For Ir (hcp), the pressure is sought that yields a density of states near the Fermi level of 1.088 states/eV per atom, with a tolerance of 0.005 states/eV per atom. Answers are obtained from LDA calculations carried out with SIESTA. Calculations could be carried out only at 0, 5, 10, 15 and 20 GPa.

The first run, at 0 GPa, gives 1.117 states/eV per atom.

A result that is too high at the outermost setting leaves only one direction open. The subsequent run therefore used 5 GPa, for which the value was 1.089 states/eV per atom.

This value lies within the tolerance, and the search therefore ends after two runs.